### Finding the biaxial strain in the (010) plane that gives ZrHf2TiO8 (Pm) the band gap I want

The aim is to locate the biaxial strain in the (010) plane for which the band gap of ZrHf2TiO8 (Pm) comes to 2.813 eV within 0.010 eV, using PBE in CP2K. These calculations start from structures that had already been relaxed with PBEsol. Keep in mind that the available settings are limited to 0, +1.5, +3 and +4.5 %.

The first run, at 0 %, gives 3.078 eV. The first run used the setting at the very end of the range, and its result was too high, so the search continued with the settings on the only side left, beginning with +3 %. It gave 2.914 eV. From a straight line through the last two runs, the target should be met at around +4.8 %. The closest setting is +4.5 %, and it gives 2.816 eV. The result is within the tolerance, which ends the search after three runs.